We look for a crystal among 10 crystals that contain phosphorus with a Grüneisen parameter of 1.221. A deviation of up to 0.040 is accepted. Each candidate is calculated separately with VASP 6.6.1 at the PBEsol level. Earlier calculations give the formation energy of each candidate. The table below lists them.

| candidate | formation energy (eV/atom) |
|---|---|
| MgGeP2 (I-42d) | −0.295 |
| GaP (wurtzite) | −0.397 |
| NbAsP (Cm) | −0.675 |
| LiPN2 (I-42d) | −0.965 |
| LiHgP (half-Heusler) | −0.331 |
| CaZn2P2 (P-3m1) | −0.713 |
| In2SbP (R3m) | −0.082 |
| CuGeP2 (I-42d) | −0.052 |
| In3SbP2 (I-4m2) | −0.114 |
| ZrCoP (half-Heusler) | −1.061 |

The choice is guided by earlier results for crystals that contain phosphorus. They show that a higher formation energy mostly comes with a smaller Grüneisen parameter. We start with In2SbP. The result is 0.658. The result is below the target. The next candidate should have a lower formation energy. We take GaP, whose formation energy is −0.397 eV/atom, and get 0.672. Too low. We move to a lower formation energy and try CaZn2P2 (−0.713 eV/atom). The result is 1.394. A straight line through the last two points hits the target near a formation energy of −0.637 eV/atom. The best remaining match is NbAsP, at −0.675 eV/atom. Its result is 1.247. The result is close enough to the target. So this crystal is the one we wanted.